The aim is to identify which of 8 crystals of space group Fmmm has a density of states near the Fermi level of 0.60 states/eV per atom within 0.01 states/eV per atom. Candidates are calculated one after another with HSE06 in the unnamed plane-wave code.

Earlier calculations provide the mean nearest-neighbour distance for each candidate. These values are collected below.

\begin{tabular}{lr}
\hline
candidate & mean nearest-neighbour distance (Å) \\
\hline
NbMoSi & 2.5610 \\
TaMoSi & 2.5567 \\
TiMoSi & 2.5324 \\
HfTaSi & 2.6569 \\
HfMoSi & 2.6085 \\
TaNbSi & 2.5987 \\
ZrMoSi & 2.6095 \\
ZrTaSi & 2.6702 \\
\hline
\end{tabular}

In earlier results for crystals of space group Fmmm, the density of states near the Fermi level is mostly lower when the mean nearest-neighbour distance is larger. The selection of candidates is based on this. A first calculation is made for ZrMoSi, yielding 0.52 states/eV per atom. The last result falls short of the target. A candidate with a smaller mean nearest-neighbour distance is therefore calculated: TaMoSi (2.5567 Å), which yields 0.60 states/eV per atom. The target is thereby met within the tolerance, and this crystal is taken as the one looked for.